**Screening crystals of space group C2/m for a chosen volume per atom**

Which of 10 crystals of space group C2/m has a volume per atom of 9.93 Å³, within 0.30 Å³? We calculate the volume per atom one candidate at a time with SevenNet-0 in SevenNet 0.13.0. Known values of the mean atomic mass for the candidates:

```
candidate    mean atomic mass (u)
CrMo5N6                        51
FeCo4                          58
SrCaNi4As4                     66
LiCrO2                         23
SiGe4                          64
InSbOF5                        43
Li3Co2AgO6                     29
HfTaRu2O8                      57
Zr3Hf2Ti2N7                    59
LaHfFe4Si4                     65
```

We use a trend from earlier results for crystals of space group C2/m: where the mean atomic mass is higher, the volume per atom is mostly larger.

The search begins with SrCaNi4As4. The result is 17.24 Å³.

Above target. CrMo5N6 has a lower mean atomic mass, 51 u, and gives 9.97 Å³.

This crystal fits, and the search is done after two runs.